We want to find the share of S replaced by Se at which WMoTe2S2 (single layer) has a lattice parameter a of 3.3643 Å, give or take 0.0040 Å. To get there, we run PBE in VASP 6.6.1. Keep in mind that the choices are 0, 25, 50, 75 and 100 %. We can't do a run at any other setting.

The first run, at 100 %, gives 3.4381 Å.
Too high on the first try, and that was at the end of the range, so there is nothing further in that direction. We go to 50 %, which comes out at 3.4009 Å.
A linear estimate based on the last two runs says about 1 %. The nearest setting we have is 0 %, giving 3.3668 Å.
That's within the tolerance of the target, so we can stop here.